Calculations with SevenNet-l3i5 in SevenNet, done one candidate at a time, are used to find which of 8 crystals of space group P6_3/mmc that contain carbon has a formation energy of −0.436 eV/atom within 0.010 eV/atom.

Each candidate's volume per atom, taken from earlier calculations, is shown in the following table.

```
candidate  volume per atom (Å³)
LiBC                       7.67
Nb2AsC                    14.61
V2SnC                     13.74
Ti3SiC2                   12.10
Ti2InC                    15.24
Hf2Al3C4                  11.87
Hf2InC                    17.91
Zr2InC                    18.66
```

Earlier results for crystals of space group P6_3/mmc that contain carbon show that those with a larger volume per atom mostly have a lower formation energy. This guides the choice among the candidates.

The search opens with Hf2Al3C4, whose formation energy comes out as −0.565 eV/atom. The value is below the target. A candidate with a smaller volume per atom, LiBC at 7.67 Å³, gives −0.430 eV/atom. The search ends here, since this crystal meets the target of −0.436 eV/atom.